Question: which biaxial strain in the (001) plane gives MgCd2Se2S (Imm2) a maximum zone-centre phonon frequency without LO shift of 317.9 cm⁻¹, to within 0.5 cm⁻¹? Runs with GPAW at the PBE level settle it. The calculations are limited to -3.6, -2.4, -1.2 and 0 %.

First result: 313.8 cm⁻¹, at 0 %. With the first run at an extreme setting and its value too low, the search can only continue to one side. -1.2 % gives 317.6 cm⁻¹. The result is within tolerance, which ends the search after two runs.